At which share of As replaced by Sb does the bulk modulus of InAs (zinc blende) reach 51.17 GPa, within 0.70 GPa? This is determined by calculations with PBEsol in VASP. Runs are possible only at the following settings: 0, 25, 50, 75 and 100 %.

A first run at 50 % gives 48.53 GPa. Too low, but one run does not show which way to go. At 25 %, 51.40 GPa is obtained. This is within the tolerance, and the search ends.